Sought is the crystal among 9 crystals of the CdI2 type with a maximum zone-centre phonon frequency without LO shift of 233.63 cm⁻¹, within 20.00 cm⁻¹. The maximum zone-centre phonon frequency without LO shift is calculated one candidate at a time with PBE+D3(BJ) in Quantum ESPRESSO. The table below lists the volume per atom of every candidate, as obtained in earlier calculations.

```
candidate  volume per atom (Å³)
CdCl2                      25.0
BaI2                       50.1
SnS2                       22.5
SiS2                       17.7
PbI2                       41.5
BeCl2                      17.3
SnSe2                      25.5
SnO2                       13.7
MgF2                       12.2
```

The choice is guided by a trend seen in earlier results for crystals of the CdI2 type: as the volume per atom rises, the maximum zone-centre phonon frequency without LO shift mostly falls.

The first candidate is BeCl2, with a maximum zone-centre phonon frequency without LO shift of 528.37 cm⁻¹.

Too high. A larger volume per atom is chosen next, that of PbI2 (41.5 Å³), which yields 110.42 cm⁻¹.

This is too low, so a crystal with a smaller volume per atom is taken next: SnSe2, with 25.5 Å³. It gives 240.56 cm⁻¹.

This matches 233.63 cm⁻¹ within the tolerance, so the search is concluded with this crystal.